### Search for the pressure that gives AlSbO4 (P3_121) a target minimum direct gap

Target: a minimum direct gap of 2.738 eV for AlSbO4 (P3_121), within 0.004 eV, reached by adjusting the pressure. Each run is a PBE calculation in Quantum ESPRESSO 7.5. The available settings are limited to 0, 1.5, 3 and 6 GPa.

The first run is made at 0 GPa. Result: 2.748 eV. An extreme setting was used first and produced a result above the target. Only one side of the range is left to search. 1.5 GPa gave 2.729 eV. The results of 0 GPa and 1.5 GPa, two neighbouring settings, lie on either side of 2.738 eV. Neither is within the tolerance, so no setting is found. The nearer result is that of 1.5 GPa, 2.729 eV. Interpolating linearly gives an estimate of about 0.8 GPa.